The minimum direct gap of crystals of space group Cm: a screening for a specified value

Among 11 crystals of space group Cm, a crystal with a minimum direct gap of 0.770 eV, within 0.090 eV, is sought. Candidates are calculated one after another with PBE, using VASP 6.6.1. For each candidate, the volume per atom has already been calculated. The values are as follows.

| candidate | volume per atom (Å³) |
|---|---|
| BiSb3Te4S2 | 32.241 |
| Hf2Pt2SeS7 | 21.833 |
| AlGa3Se6 | 25.262 |
| AlIn3As2P2 | 26.313 |
| Rb6ScAlO6 | 21.576 |
| AlGaSbAs | 26.695 |
| Al2Ga2Sb3As | 28.413 |
| ZnCd6Te6Se | 34.260 |
| Zn4Se3S | 22.741 |
| AlGa2BN4 | 9.939 |
| Sc3AlInN5 | 11.262 |

The choice of the next candidate is guided by earlier results for crystals of space group Cm, in which a larger volume per atom is mostly accompanied by a smaller minimum direct gap.

For AlGa2BN4, the first candidate, the result is 2.655 eV.

Since the value exceeds the target, the next candidate should have a larger volume per atom. The calculation for AlGaSbAs, whose volume per atom is 26.695 Å³, gives 0.341 eV.

A linear estimate through the last two points indicates a volume per atom of about 23.589 Å³ for the target. The remaining candidate nearest to this is Zn4Se3S, at 22.741 Å³, which gives 1.298 eV.

Joining the last two results by a straight line places the target near a volume per atom of 24.923 Å³. Among the candidates left, AlGa3Se6 (25.262 Å³) is the closest, and its calculation yields 0.700 eV.

The crystal thus meets the target of 0.770 eV, and the search concludes.